Pressure and the minimum direct gap of Sr3SbN (Pm-3m)

For Sr3SbN (Pm-3m), we look for the pressure at which the minimum direct gap equals 0.74 eV within a tolerance of 0.01 eV. The answer is found by running mBJ calculations in VASP at several settings. The crystal structures used here had already been relaxed with PBEsol before these calculations were run. Calculations in this data set can be run only at 0, 1, 2 and 3 GPa, and no intermediate settings are available.

A first calculation at 0 GPa returns 0.78 eV.

The search began at one end of the settings, where the result turned out too high. Only one direction was left open after that, and the following run, at 1 GPa, gave 0.74 eV.

The result falls within the tolerance around the target 0.74 eV, which ended the search after two runs.